Which share of Ca replaced by Pb gives CaF2 (fluorite) a lattice parameter a of 5.57 Å, within 0.02 Å? This is found by calculation, with r2SCAN in VASP 6.6.1. The choice is restricted to 0, 25, 50, 75 and 100 %.

First run at 100 %: the result is 5.92 Å. Since the first run sat at the edge of the available settings and its value was too high, the remaining settings all lie on one side. Of these, 50 % is tried next and gives 5.69 Å.

A straight line through the last two runs reaches the target at about 24 %. The nearest available setting, 25 %, gives 5.58 Å. That is within the tolerance, so the search ends here.